Let's find a crystal among 11 crystals that contain yttrium whose band gap is 3.922 eV, within 0.200 eV. We run SIESTA 5.4.2 with PBEsol on one candidate at a time. The crystal structures were relaxed beforehand with r2SCAN, and these calculations start from those structures. The mean atomic mass is known for each crystal on the list:

| candidate | structure | mean atomic mass (u) |
|---|---|---|
| YSc2Ga2N5 | R3m | 38.83 |
| BaY2FeO6 | R-3 | 46.70 |
| LaYAl2O6 | P-3m1 | 37.78 |
| YRu3B2 | P6/mmm | 68.96 |
| Lu2YAlO6 | R-3 | 56.18 |
| LaYAl2O6 | I-42m | 37.78 |
| YCd | CsCl type | 100.66 |
| Y4GaAgHg2 | R-3m | 116.80 |
| YScO3 | R32 | 36.37 |
| Y5Ge3 | P6_3/mcm | 82.80 |
| YIn4N5 | C2/m | 61.82 |

For crystals that contain yttrium, earlier results suggest that a higher mean atomic mass mostly goes with a smaller band gap. That tells us which candidate to try.

We begin with Y4GaAgHg2. The calculation gives 0.000 eV.

This is below the target. The next crystal is Lu2YAlO6, whose mean atomic mass of 56.18 u is lower. It gives 3.885 eV.

That matches the target of 3.922 eV, and we can stop after two runs.